The question is which of 10 crystals that contain tin has a formation energy of −2.04 eV/atom, within 0.09 eV/atom. The formation energy is calculated with PBE in CP2K, one candidate at a time.

Based on earlier calculations, the candidates have the following volume per atom:

```
candidate   structure  volume per atom (Å³)
SnO2               Cc                23.264
SrZrSnPbO6        I-4                14.315
GeSn             R-3m                30.535
SiSn3O8           R-3                10.647
AuSnTeSe          R3m                25.876
SiSnPb             Cm                33.197
FeSn2          P4/mmm                21.618
Si2Ge3Sn3        P3m1                27.614
SnO2           Pna2_1                21.450
CdSn5O6            Cm                19.015
```

The choice is guided by a trend seen in earlier results for crystals that contain tin: a larger volume per atom mostly goes with a higher formation energy. For AuSnTeSe, the first candidate, the calculation gives −0.17 eV/atom. To bring the value down, SrZrSnPbO6 is next, as its volume per atom is smaller (14.315 Å³). The result is −2.30 eV/atom. With the last result too low, CdSn5O6 follows (volume per atom 19.015 Å³, which is larger), and it gives −1.12 eV/atom. Unfortunately the search came up empty. What I have so far, combined with the rule used to pick candidates, says the wanted volume per atom lies between 14.315 Å³ and 19.015 Å³. None of the untried candidates falls in that range. Closest was SrZrSnPbO6, at −2.30 eV/atom.